We set out to find which biaxial strain in the (010) plane gives Al2GaInO6 (Cm) a maximum zone-centre phonon frequency without LO shift of 781 cm⁻¹, within 2 cm⁻¹, by calculating with SevenNet-0 in SevenNet 0.13.0. The calculations can only be run at a fixed set of settings, however: -3, -2, -1 and 0 %.

We begin at 0 %, which yields 768 cm⁻¹. The search began at an extreme setting, and the result came out too low. That leaves settings on one side only. Trying −1 % next gives 780 cm⁻¹. Close enough to the target of 781 cm⁻¹, that result ends the search.